**Debye temperature across crystals of three elements: progress toward a match**

The question for this part of the work was which of 9 crystals of three elements reaches a Debye temperature of 380.8 K, within 10.0 K. We answered it with r2SCAN calculations in GPAW 26.7.0, one candidate after another.

Below, each candidate appears with its mean atomic mass, which was available from the outset.

<table>
<tr><th>candidate</th><th>structure</th><th>mean atomic mass (u)</th></tr>
<tr><td>Li2AlPd</td><td>F-43m</td><td>36.8</td></tr>
<tr><td>Ca3AsCl3</td><td>Pm-3m</td><td>43.1</td></tr>
<tr><td>Cs4SeS</td><td>R-3m</td><td>107.1</td></tr>
<tr><td>LuNiSb</td><td>half-Heusler</td><td>118.5</td></tr>
<tr><td>ZnCdTe2</td><td>P-4m2</td><td>108.2</td></tr>
<tr><td>TlCuTe2</td><td>P-4m2</td><td>130.8</td></tr>
<tr><td>ZnCd3S4</td><td>P-43m</td><td>66.4</td></tr>
<tr><td>LiGaSi</td><td>half-Heusler</td><td>34.9</td></tr>
<tr><td>ZrCoP</td><td>half-Heusler</td><td>60.4</td></tr>
</table>

Earlier results for crystals of three elements show that those with a higher mean atomic mass mostly have a lower Debye temperature, and this was used to guide the choice of candidates. Our starting point was Ca3AsCl3, for which the calculation gave 359.4 K. As that fell short of the target, Li2AlPd followed, a crystal with a lower mean atomic mass (36.8 u), and it gave 379.4 K. With this result the sought crystal had been found, and no further candidates were examined.